Using LAK in VASP 6.6.1, we search for the strain along [11-20] under uniaxial stress that gives In2AsP (R3m) a band gap of 0.64 eV, within a tolerance of 0.01 eV. Calculations can be done at 0, +1, +2 and +3 % and at no other settings.

At +3 %, the first result is 0.47 eV.

We started at the edge of the range and landed too low. From here the search can only go one way, so we try +1 %. This gives 0.58 eV.

From a linear estimate, the target should lie near −0.1 %. The closest setting available is 0 %, giving 0.64 eV.

That is within the tolerance, so the search ends here after three runs.